The aim is to find the share of Si replaced by Ge at which the lattice parameter b of PdSi (Pnma) equals 3.39 Å to within 0.01 Å. I use PET-MAD-S 1.6 calculations carried out with UPET 0.3.1. For this question I was limited to 0, 25, 50, 75 and 100 %.

My first run, at 50 %, gives 3.49 Å. Since the result is too high and one run does not indicate the direction, I add a run at 0 %, which gives 3.39 Å. The result agrees with 3.39 Å within the tolerance, which concluded the search. In total I made two runs.